This search determined the pressure at which the density of Si2SnC (Pmm2) equalled 4.73 g/cm³ within 0.02 g/cm³, using r2SCAN in VASP 6.6.1. Only the settings 0, 1.5, 3 and 4.5 GPa were open to calculation.

At 0 GPa, the starting point, the result was 4.45 g/cm³.

The value so far was too low. Since pressure raises the density, the next run used 3 GPa, which gave 4.72 g/cm³.

This met the tolerance, and the search stopped after two runs.